# The density of states near the Fermi level of crystals that contain silicon: a screening for a specified value

The question is which of 10 crystals that contain silicon has a density of states near the Fermi level of 0.485 states/eV per atom, within 0.010 states/eV per atom. The density of states near the Fermi level is calculated for one candidate at a time with r2SCAN+rVV10 in the unnamed code.

Values of the mean nearest-neighbour distance from earlier calculations are available for all candidates and are collected below.

| candidate | structure | mean nearest-neighbour distance (Å) |
|---|---|---|
| NbSi2 | Cmcm | 2.513 |
| ZrNiSi2Ge2 | C2 | 2.568 |
| Si3GeSnC3 | P3m1 | 1.991 |
| SiSnPbC | R3m | 2.233 |
| TiSi2C3 | P3m1 | 1.828 |
| ZrPtSi2Ge2 | C2 | 2.613 |
| HfTiSi2Ge2 | F222 | 2.624 |
| Si5Pb3 | Pmm2 | 2.493 |
| CoSi2 | fluorite | 2.298 |
| ZrPdSi2Ge2 | C2 | 2.642 |

The choice of the next candidate is guided by earlier results for crystals that contain silicon, in which a larger mean nearest-neighbour distance is mostly accompanied by a higher density of states near the Fermi level.

The first calculation concerns CoSi2. Its density of states near the Fermi level comes out at 0.323 states/eV per atom. As the value is too low, a candidate with a larger mean nearest-neighbour distance is selected, namely ZrPdSi2Ge2, with 2.642 Å. Its result is 0.479 states/eV per atom. This result, 0.479 states/eV per atom for ZrPdSi2Ge2, satisfies the target, and the search concludes.